For Al2NiPt (P2_1), the biaxial strain in the (010) plane giving a density of 9.87 g/cm³, within 0.02 g/cm³, was sought. The runs used SCAN in VASP. Runs were available for -1.6, -0.8, 0, +0.8 and +1.6 %, and only for these.

The run at 0 % came first and yielded 9.78 g/cm³.

-1.6 % was run next and gave 9.98 g/cm³. It lay on the side indicated by physics, since stretching a crystal usually lowers its density and the value so far had been too low.

From the last two runs, a linear estimate placed the target near -0.72 %. Since -0.8 % was the closest available setting, it was used, giving 9.88 g/cm³.

This was within the tolerance, and the search ended after three runs.